Calculations in UPET 0.3.1 with PET-OMat-S give the longitudinal speed of sound of one candidate at a time. The search covers 15 crystals of two elements. The target is 7.38 km/s, within 0.20 km/s.

Known beforehand is the mean atomic mass of each candidate:

| candidate | structure | mean atomic mass (u) |
|---|---|---|
| Ni5Pd2 | C2/m | 72 |
| Ge11Pb5 | P3m1 | 115 |
| ZrN | NiAs type | 53 |
| Nb6W | Fmmm | 106 |
| LiHg | CsCl type | 104 |
| NiPd | WC type | 83 |
| NiP2 | Pa-3 | 40 |
| FeSe | wurtzite | 67 |
| IrPb | NiAs type | 200 |
| NbMo | CsCl type | 94 |
| Ge3Pb | P-4m2 | 106 |
| Ni5Ir3 | Cmm2 | 109 |
| Ni7W | Fm-3m | 74 |
| Co2Ag | CdI2 type | 75 |
| Hg3As2 | Pn-3m | 150 |

Earlier results for crystals of two elements show a trend. Those with a higher mean atomic mass mostly have a lower longitudinal speed of sound. This guides the choice.

We start with FeSe. The result is 2.72 km/s. Too low. We move to a lower mean atomic mass and pick NiP2 (40 u). The result is 7.26 km/s. This is within the tolerance. It is the crystal we were looking for.